Task: find which of 8 films with (11-20) faces has an ionisation energy of 4.811 eV, within 0.040 eV. The ionisation energy is calculated for one candidate at a time with PW91 in VASP. Before these calculations, each structure was relaxed with PBE.

The following band gaps come from earlier calculations on the candidates.

```
candidate         crystal structure             film  band gap (eV)
SnPb2Se2S(11-20)               P3m1            8.6 Å          1.003
Li2TaSbO6(11-20)                R-3            7.8 Å          2.081
Si2Sn(11-20)                   P3m1  6.2 Å, H-capped          1.480
GaInSbAs(11-20)                 R3m            8.8 Å          0.775
Ga2CS(11-20)                    R3m            7.0 Å          0.976
SiC2(11-20)                    P3m1            5.9 Å          0.392
ZnCdTe2(11-20)                  R3m            6.8 Å          1.582
Hg2PBr(11-20)                   R3m            6.5 Å          1.847
```

Within films with (11-20) faces, candidates with a larger band gap have mostly shown a higher ionisation energy in earlier results, which directs the selection. First, Si2Sn(11-20) is calculated. Its ionisation energy is 4.870 eV. The result lies above the target, so the search moves to a smaller band gap. Ga2CS(11-20), at 0.976 eV, gives 5.245 eV. For Ga2CS(11-20), the result moved the wrong way despite its band gap, so the rule of thumb is not exact. The search goes on. Next, with a smaller band gap: GaInSbAs(11-20) (0.775 eV), giving 4.785 eV. This crystal is the match, found after three runs.